### The lattice parameter a of Ba2NaLiH6 (Fm-3m) as a function of share of Ba replaced by Sr

Calculations with SevenNet-l3i5, done in SevenNet 0.13.0, are used to find the share of Ba replaced by Sr at which the lattice parameter a of Ba2NaLiH6 (Fm-3m) comes to 5.7487 Å, within a tolerance of 0.0100 Å. For reference, the available settings are 0, 25, 50, 75 and 100 %, and no others.

The search starts at 75 %, with a result of 5.6598 Å. This is too low. One run does not show which way to go, so a second run is made at 25 %. It gives 5.7706 Å. The target lies between the results at 25 % and 75 %, so the next run is at 50 %, between the two. It gives 5.7228 Å. The search ends without a match. The target of 5.7487 Å lies between the results for 25 % and 50 %, two neighbouring settings, but neither is within the tolerance. The closest is 25 %, with 5.7706 Å. A straight line between the two results reaches the target at about 36 %.